Our task is to find the strain along [0001] under uniaxial stress at which CdS (wurtzite) has a volume per atom of 25.153 Å³, within 0.020 Å³. Calculations with PBE+D3, run in VASP 6.6.1, will answer it. The choice is restricted to -2.4, -1.2, 0, +1.2 and +2.4 %, since these are the only settings at which a run can be made.

We begin at 0 % and obtain 25.193 Å³. So far the value is too high. Physics gives a clear hint here: stretching a crystal usually gives it more volume. Following that hint, we move to -2.4 % and obtain 24.988 Å³. With the target between the values at -2.4 % and 0 %, the next setting is -1.2 %. There we find 25.090 Å³. Linear interpolation between -1.2 % and 0 % suggests the target of 25.153 Å³ would be reached at about -0.5 %, but that is not one of the available settings. Neither -1.2 % nor 0 % lands within the tolerance. The closer one is 0 %, which gives 25.193 Å³.